**Adjusting biaxial strain in the (001) plane to reach a target mean nearest-neighbour distance in ZrAl2O5 (Cmcm)**

Target for this series: a mean nearest-neighbour distance of 1.9118 Å for ZrAl2O5 (Cmcm), within 0.0020 Å, by adjusting the biaxial strain in the (001) plane. Calculations are done with PBEsol in the unnamed plane-wave code. Calculations could be carried out only at the following settings: 0, +1, +2 and +3 %.

At 0 %, the result was 1.8866 Å. It is known that stretching a crystal usually moves its atoms apart. As the present value is too low, the search moved to +1 %, which gave 1.8984 Å. According to a linear estimate based on the last two runs, the target lies at about +2.1 %. The nearest possible setting is +2 %, and it gave 1.9109 Å. The target is thus met within the tolerance, and the search concludes.